The task is to identify, from 11 crystals of space group P3m1, a crystal whose effective electron mass equals 0.16 mₑ within 0.01 mₑ. I proceed candidate by candidate, calculating the effective electron mass with PBE in the unnamed code. From earlier calculations, the minimum direct gap of each candidate is already known. I list these values in the following table.

```
candidate   minimum direct gap (eV)
CsAu3SbCl                     0.891
Si4SnC5                       2.216
Zn2Cd2SeS3                    0.650
CsAu3AsCl                     0.806
CsAu3PCl                      0.752
HgPbS2                        0.798
AlBPN                         1.290
TiSi3C4                       1.366
ZnCdSe2                       0.609
YGa5N6                        1.522
Al2InSbP2                     0.432
```

My choice is guided by earlier results for crystals of space group P3m1, in which those with a larger minimum direct gap mostly also show a larger effective electron mass.

For CsAu3AsCl, the first candidate, I obtain 0.20 mₑ.

Since the value exceeds the target, the next candidate should have a smaller minimum direct gap. I chose CsAu3PCl (0.752 eV) and obtained 0.16 mₑ.

This is the crystal I was looking for, so the search ends here, after two runs.